The task is to find the biaxial strain in the (100) plane that gives ScPb2SbO6 (Imm2) a minimum direct gap of 2.92 eV. The result may differ from the target by 0.01 eV. Each run uses PBE in VASP. The available settings are limited to -2.4, -1.6, -0.8 and 0 %.

We begin with a run at -0.8 %. This gives 2.89 eV. This is too low. With one run, the right direction is unknown. The second run uses -2.4 %. Its result is 2.78 eV. A linear estimate from the last two runs puts the target near -0.36 %. The closest setting that can be used is 0 %. The run there gives 2.92 eV. That meets the target of 2.92 eV. No further runs are needed.